In this exercise, we search 9 crystals that contain indium for one with a density of states near the Fermi level of 0.316 states/eV per atom, to within 0.010 states/eV per atom. Each candidate is calculated separately with MS2 in VASP. Before these calculations, all structures were relaxed with r2SCAN.

We already know the mean atomic mass of all candidates. They are listed below.

| candidate | mean atomic mass (u) |
|---|---|
| Sc2InP3 (P-6m2) | 49.6 |
| InPd2Ge (Pmn2_1) | 100.1 |
| InSiPb (P6_3/mmc) | 116.7 |
| In2SbN (R3m) | 91.4 |
| InPd2Bi (Pmn2_1) | 134.2 |
| GaInSbN (Pmc2_1) | 80.1 |
| InNi2Au (F-43m) | 107.3 |
| InPd2As (Pmn2_1) | 100.6 |
| InPd2P (Pmn2_1) | 89.7 |

To choose the next candidate, we use a trend seen in earlier results for crystals that contain indium: those with a higher mean atomic mass mostly have a higher density of states near the Fermi level. First we calculate InSiPb and obtain 0.437 states/eV per atom. The value is too high, so we choose InPd2Ge, which has a lower mean atomic mass of 100.1 u. The calculation gives 0.312 states/eV per atom. We are within the tolerance now, so the search stops here with this crystal after two runs.